Aim: the biaxial strain in the (001) plane that brings the volume per atom of SiCN2 (Pmn2_1) to 9.278 Å³, within 0.020 Å³. Method: optB88-vdW in CP2K 2026.2. The protocol allows runs at 0, +1, +2 and +3 % and at no other settings.

I start at +1 %. The result is 9.175 Å³. The result so far is too low. Since stretching a crystal usually gives it more volume, I move to +3 %, which gives 9.370 Å³. The linear estimate from the last two runs is about +2.1 %. The closest setting is +2 %. It gives 9.283 Å³. The result lies within the tolerance. I end the search after three runs.

The following table records each of the runs above, in the order in which they were made.

| strain (%) | volume per atom (Å³) |
|---|---|
| 1 | 9.175 |
| 3 | 9.370 |
| 2 | 9.283 |